**Finding a crystal with a set band gap among films that contain indium**

Task: among 11 films that contain indium, find one with a band gap of 0.764 eV ± 0.040 eV. Each candidate is calculated separately with PBE in the unnamed code. Previous calculations provide the mean nearest-neighbour distance for each candidate, shown in the table.

```
candidate           crystal structure                     film  mean nearest-neighbour distance (Å)
AlInSbAs(11-20)                  P3m1                    6.6 Å                                2.565
InCu2Sb(11-20)                  P-6m2                   12.6 Å                                2.608
Ga2InAu2(0001)               P6_3/mmc                   19.7 Å                                2.677
InSb(100)                       I-4m2                    9.0 Å                                3.037
In6SbAs2P3(10-10)                P31m                   19.5 Å                                2.611
AlIn4Sb3As2(11-20)                R3m                    6.8 Å                                2.698
GaIn2Sb2As(010)                    Cm                    9.0 Å                                2.619
Ga3InSb4(11-20)                   R3m                    6.7 Å                                2.707
In2Sn(110)                          –  15 Å, Sn at the surface                                3.333
Sc3InN4(110)                   P4/mmm                    4.6 Å                                2.158
Al2InN3(11-20)                   P3m1                    6.5 Å                                1.883
```

In earlier results for films that contain indium, mean nearest-neighbour distances and band gaps mostly move in opposite directions: a larger mean nearest-neighbour distance, a smaller band gap. The selection follows this trend. First run: In6SbAs2P3(10-10), giving 0.407 eV. The result is below the target. We move to a smaller mean nearest-neighbour distance and take Sc3InN4(110) (2.158 Å), which gives 0.989 eV. The result is above the target. We move to a larger mean nearest-neighbour distance and take AlInSbAs(11-20) (2.565 Å), which gives 0.772 eV. It meets the target 0.764 eV, and the search ends with this crystal.